## Finding the biaxial strain in the (001) plane that gives Si7C (P-43m) a target volume per atom

Which biaxial strain in the (001) plane brings the volume per atom of Si7C (P-43m) to 16.989 Å³, within 0.050 Å³? r2SCAN calculations in GPAW give the answer. The only available settings are -4.5, -3, -1.5 and 0 %.

The search starts at 0 %, which gives 17.355 Å³. Because stretching a crystal usually gives it more volume, a value that is too high points to −3 % as the next setting. It gives 16.680 Å³.

From the last two runs, a straight line points to about −1.6 %. Running at the nearest setting, −1.5 %, gives 17.020 Å³. That is close enough to the target of 16.989 Å³, and the search stops after three runs.

All runs described above, in the order they were made:

```
strain (%)  volume per atom (Å³)
0                         17.355
−3                        16.680
−1.5                      17.020
```